Which strain along [100] under uniaxial stress brings the density of Ta3W2 (Fmmm) to 18.12 g/cm³, give or take 0.01 g/cm³? The calculations below, done with PBEsol in the unnamed plane-wave code, settle it. Keep in mind that calculations could only be done for -3, -2, -1 and 0 %.

I began at 0 % and got 18.04 g/cm³.

So far the result is too low, and stretching a crystal usually lowers its density. That points to -1 %, and running it gave 18.09 g/cm³.

Linearly, the last two runs point to about -1.6 %. I used -2 %, the nearest setting, and got 18.14 g/cm³.

Neither -2 % nor -1 % gets within tolerance, although 18.12 g/cm³ lies between their results and no setting sits between them. Best of the two is -2 % with 18.14 g/cm³. Linear interpolation suggests the target corresponds to about -1.6 %.